Task: find the biaxial strain in the (100) plane that gives W2SeS3 (Cm) a strain normal to the plane of −1.0 %, within 0.1 %. The answer comes from PBE+D3(BJ) calculations done in the unnamed code. Runs can only be done at -2, -1, +1 and +2 %.

The first run, at +1 %, gives −0.5 %. So far the result is too high. It is known that a crystal that is stretched in a plane usually gets thinner across it. This points to +2 % as the next setting, which gives −1.0 %. This result is close enough to the target, so no further run is needed.